This section describes a search for the pressure that brings the volume per atom of CdGeAs4P2 (P-6m2) to 16.656 Å³, with a tolerance of 0.100 Å³. All runs use PBEsol in GPAW. Runs are possible at the following settings only: 0, 3, 6 and 12 GPa.

At 0 GPa, a value of 18.661 Å³ is obtained in the first run. So far the result is too high. It is known that pressure lowers the volume per atom. The search is therefore moved to 3 GPa, and 18.027 Å³ is obtained. A linear estimate places the target at about 9.5 GPa. Since 12 GPa is the nearest setting available, the next run is made there, with a result of 16.678 Å³. The target is thereby met within the tolerance, so no further runs are made.